Which of 13 crystals of space group P4/mmm that contain iron has a Fermi velocity of 4.303 ×10⁵ m/s, within 0.080 ×10⁵ m/s? To answer this, the Fermi velocity is calculated for one candidate at a time with PBE in GPAW. The geometries were taken from an earlier relaxation with PBEsol. The search is guided by the mean atomic mass, known for all candidates and given below.

| candidate | mean atomic mass (u) |
|---|---|
| V2FeAu | 88.7 |
| NbZn2Fe | 69.9 |
| Fe3Co | 56.6 |
| SrFeO2 | 43.9 |
| FeSi2 | 37.3 |
| FeCuPt2 | 127.4 |
| MnFe3 | 55.6 |
| TiVFe2 | 52.6 |
| FePt | 125.5 |
| FeNiPt2 | 126.2 |
| LiFePt2 | 113.2 |
| Fe2CoPd | 69.3 |
| CdFeO2 | 50.1 |

For crystals of space group P4/mmm that contain iron, previous results indicate that the mean atomic mass and the Fermi velocity tend to rise together, a higher mean atomic mass mostly accompanying a higher Fermi velocity. The next candidate is chosen with this in mind.

For SrFeO2, the first candidate, the Fermi velocity comes out at 3.529 ×10⁵ m/s. The value is too low. A crystal with a higher mean atomic mass is taken next, NbZn2Fe (69.9 u), and gives 4.341 ×10⁵ m/s. This crystal matches the target within the tolerance and is the one sought.